I looked for the biaxial strain in the (001) plane that gives GeSnO2 (P4/nmm) a band gap of 1.652 eV, allowing 0.020 eV either way. The calculations use HSE06@PBE in GPAW 26.7.0. Before these calculations I relaxed the structures with rev-vdW-DF2. The available runs cover -1.5, -0.75, 0, +0.75 and +1.5 % and nothing in between.

Starting at -0.75 %, I obtain 1.445 eV. The result lies below the target. I do not yet know which way to go, so I try -1.5 %, which gives 1.336 eV. A straight line through the last two runs reaches the target at about +0.67 %. The nearest setting available is +0.75 %, which gives 1.639 eV. This result meets the target within the tolerance, and three runs were enough.